An in-plane stress of 2.642 GPa, within 0.300 GPa, was sought for In2Cd3SiO8 (Cm) by varying the biaxial strain in the (100) plane. All runs were performed with PBE in VASP. Runs are restricted to the settings -2, -1, +1 and +2 %.

The calculation at +1 %, the first of the series, gave 1.427 GPa.

The result up to this point was too low. This, together with the fact that more stretching needs more tensile stress, led to +2 % being calculated next, and 2.703 GPa was obtained.

This lies within the tolerance, and the search was ended after two runs.